The aim is to find, among 8 crystals that contain indium, one whose maximum zone-centre phonon frequency without LO shift comes to 603.9 cm⁻¹, within 10.0 cm⁻¹. I ran PBEsol in VASP 6.6.1 for one candidate at a time.

For reference, this table shows the mean nearest-neighbour distance of each candidate from earlier calculations.

| candidate | structure | mean nearest-neighbour distance (Å) |
|---|---|---|
| In2PBr | Pmn2_1 | 2.63 |
| InPS4 | I-4 | 2.12 |
| NbInO4 | Cmmm | 2.00 |
| GaIn3N4 | Pm | 2.05 |
| YAlIn2N4 | Cmmm | 2.20 |
| GaIn3As2P2 | Pmm2 | 2.51 |
| ScInAg2S4 | P2/m | 2.38 |
| In2PN | P3m1 | 2.27 |

The choice of candidates follows earlier results for crystals that contain indium: there, those whose mean nearest-neighbour distance is larger mostly have a maximum zone-centre phonon frequency without LO shift that is lower. I calculated NbInO4 first. The result was 774.2 cm⁻¹. To bring the value down, I turned to a crystal with a larger mean nearest-neighbour distance. That was In2PN, at 2.27 Å, which gave 486.5 cm⁻¹. The value lies below the target, so I went on to InPS4, whose mean nearest-neighbour distance is smaller (2.12 Å). It gave 540.1 cm⁻¹. That is too low, so I moved to a crystal with a smaller mean nearest-neighbour distance: GaIn3N4, at 2.05 Å. It gave 609.9 cm⁻¹. This crystal is the one I was looking for, so the search ends here.